Among 9 crystals of three elements, a crystal with a bulk modulus of 216.13 GPa within 7.00 GPa is sought. The candidates are calculated one after another with MACE-MPA-0 in MACE 0.3.16.

As a starting point, the mean nearest-neighbour distance of each candidate, as determined in earlier calculations, is shown below.

```json
[
  {"candidate": "Zn3Al6In (P1)", "mean nearest-neighbour distance (Å)": 2.7131},
  {"candidate": "WMoB4 (P-3m1)", "mean nearest-neighbour distance (Å)": 1.9436},
  {"candidate": "GaIn3Sb4 (R3m)", "mean nearest-neighbour distance (Å)": 2.7964},
  {"candidate": "Al5BAs6 (P3m1)", "mean nearest-neighbour distance (Å)": 2.3836},
  {"candidate": "Y2SeO2 (P-3m1)", "mean nearest-neighbour distance (Å)": 2.4330},
  {"candidate": "HfSi2O6 (C2/c)", "mean nearest-neighbour distance (Å)": 1.6733},
  {"candidate": "Al2FeCo3 (P-3m1)", "mean nearest-neighbour distance (Å)": 2.4573},
  {"candidate": "In2CuO4 (spinel)", "mean nearest-neighbour distance (Å)": 2.0984},
  {"candidate": "Si2Ge3Pb (C222)", "mean nearest-neighbour distance (Å)": 2.4771}
]
```

The choice of candidates was guided by earlier results for crystals of three elements, according to which those with a larger mean nearest-neighbour distance mostly show a lower bulk modulus. Calculation of WMoB4 as the first candidate yields 331.06 GPa. This result is too high, so a crystal with a larger mean nearest-neighbour distance is taken next: Al5BAs6, with a mean nearest-neighbour distance of 2.3836 Å. It gives 79.11 GPa. The last two results, joined by a straight line, indicate a mean nearest-neighbour distance of approximately 2.1443 Å. The candidate closest to this, In2CuO4 (2.0984 Å), gives 110.37 GPa. After three runs, the search was concluded without a match. A mean nearest-neighbour distance between 1.9436 Å and 2.0984 Å is indicated for the sought crystal by the guiding rule and the data collected, but no untried candidate lies within that range. The nearest result was that of In2CuO4, 110.37 GPa.